# Crystals of space group Imm2 with a prescribed volume per atom

Which of 11 crystals of space group Imm2 has a volume per atom of 21.7 Å³, within 0.8 Å³? Candidates are calculated one after another with PBEsol in GPAW. Each candidate's mean atomic mass, known beforehand, is given in the following table.

```json
[
  {"candidate": "In3AsN2", "mean atomic mass (u)": 74.57},
  {"candidate": "ScAlInN3", "mean atomic mass (u)": 38.13},
  {"candidate": "AlIn2SbAs2", "mean atomic mass (u)": 88.04},
  {"candidate": "Ga3In2As5", "mean atomic mass (u)": 81.34},
  {"candidate": "Ge3Sn2C", "mean atomic mass (u)": 77.89},
  {"candidate": "HfSi2PbO8", "mean atomic mass (u)": 47.49},
  {"candidate": "Al5Cu3Ir", "mean atomic mass (u)": 57.53},
  {"candidate": "Nb2P2SeS", "mean atomic mass (u)": 59.80},
  {"candidate": "Al2InSb3", "mean atomic mass (u)": 89.01},
  {"candidate": "SrCaRu2O6", "mean atomic mass (u)": 42.58},
  {"candidate": "Mg2CdWSe6", "mean atomic mass (u)": 81.87}
]
```

For crystals of space group Imm2, earlier results show that the volume per atom is mostly larger where the mean atomic mass is higher. This rule guides which candidate comes next.

1. The first candidate is Mg2CdWSe6, with a volume per atom of 29.8 Å³.
2. With the result too high, Nb2P2SeS is chosen for its lower mean atomic mass of 59.80 u. It returns 16.4 Å³.
3. Joining the two latest results by a straight line points to a mean atomic mass of roughly 68.53 u. In3AsN2, with 74.57 u, is nearest among those left and yields 18.8 Å³.
4. With the result too low, Ga3In2As5 is chosen for its higher mean atomic mass of 81.34 u. It returns 25.0 Å³.
5. A straight line through the last two results puts the target at a mean atomic mass of about 77.74 u. Of the remaining candidates, Ge3Sn2C comes nearest (77.89 u) and gives 21.9 Å³.

With this result, the crystal sought has been found, and the search stops after five runs.